## Crystals that contain sulfur: picking a crystal with the desired mean nearest-neighbour distance

There are 13 crystals that contain sulfur to choose from, and the goal is a mean nearest-neighbour distance of 2.44 Å within 0.02 Å. Candidates are calculated in turn with r2SCAN+rVV10 in VASP.

The mean atomic mass is already known for every candidate and is listed below.

| candidate | mean atomic mass (u) |
|---|---|
| PtSn3SeS7 (P3m1) | 71.2 |
| HfSeS (C2/m) | 96.5 |
| TaNbTe3S (P3m1) | 114.8 |
| VS2 (P6_3/mmc) | 38.4 |
| SnTeS (P-6m2) | 92.8 |
| Ge6Te2Se3S (C2/m) | 80.0 |
| W2Se3S (Cm) | 106.1 |
| MoSn2Se3S3 (Cm) | 74.1 |
| Nb2WMoS8 (Pmm2) | 60.2 |
| Bi3SbTe4S2 (Cm) | 132.3 |
| W3Te4S2 (P1) | 125.1 |
| Mo2Te3S (Cm) | 101.1 |
| GaInS2 (P6_3mc) | 62.2 |

For crystals that contain sulfur, earlier results link a higher mean atomic mass to a larger mean nearest-neighbour distance in most cases. This is used to pick the next candidate. Starting with Ge6Te2Se3S, the calculated mean nearest-neighbour distance is 2.78 Å. Too high. The next candidate is VS2, whose mean atomic mass is lower at 38.4 u, and it gives 2.36 Å. The last result lies below the target. Going to a higher mean atomic mass, the choice is Nb2WMoS8 with 60.2 u, giving 2.44 Å. That matches the target within the tolerance, so the search stops with this crystal.